### Data for crystals of space group I-4: locating a given band gap

This section records a search among 11 crystals of space group I-4 for one with a band gap of 2.078 eV, with a tolerance of 0.100 eV. Candidates are calculated one after another with PBEsol using the unnamed plane-wave code. Earlier calculations provide the volume per atom of every candidate, as listed in the following table.

| candidate | volume per atom (Å³) |
|---|---|
| AlGaCu2Te4 | 26.80 |
| MgCdPb2N4 | 15.93 |
| BPO4 | 10.65 |
| Sc2TaNbO8 | 10.72 |
| NiCu2SnS4 | 18.37 |
| GaAgSiSe4 | 24.56 |
| Zr2HfTiO8 | 10.86 |
| BeCdSi2As4 | 21.11 |
| ZnCu2GeSe4 | 21.39 |
| SiGe5N8 | 11.00 |
| Al2GaInN4 | 11.79 |

The choice is guided by earlier results for crystals of space group I-4: within that group, those with a larger volume per atom mostly show a smaller band gap. The search starts with NiCu2SnS4, which gives 0.000 eV. This is too low, so the next candidate has a smaller volume per atom: Al2GaInN4, with 11.79 Å³. It gives 2.043 eV. The search ends with Al2GaInN4, whose value of 2.043 eV meets the target of 2.078 eV.